**Search for the biaxial strain in the (0001) plane that gives LiAlS2 (P3m1) the wanted maximum zone-centre phonon frequency without LO shift**

Calculations with WC (GPAW 26.7.0) were used to establish which biaxial strain in the (0001) plane brings the maximum zone-centre phonon frequency without LO shift of LiAlS2 (P3m1) to 582.96 cm⁻¹, with a tolerance of 2.00 cm⁻¹. Runs are restricted to -3, -1.5, 0, +1.5 and +3 %.

At 0 %, the initial value is 563.61 cm⁻¹. This is below the target, and since a single run does not show which direction to take, a second run follows at +3 %, giving 545.86 cm⁻¹. The linear estimate based on the last two runs is about −3.3 %. Running at the nearest available setting, −3 %, yields 582.79 cm⁻¹. Since this is within the tolerance, no further runs are needed, and the search is complete after three runs.